**Finding the strain along [110] under uniaxial stress that gives NbC (rock salt) a wanted density**

Here we search for the strain along [110] under uniaxial stress that gives NbC (rock salt) a density of 7.642 g/cm³, within 0.007 g/cm³, using r2SCAN in the unnamed code. The choice is limited to -1.2, 0, +1.2 and +2.4 %, the only settings at which runs can be made.

Start with 0 %: the result is 7.742 g/cm³. So far the result is too high. We know that stretching a crystal usually lowers its density, so we move to +2.4 % and get 7.642 g/cm³. This meets the target within the tolerance, and the search ends.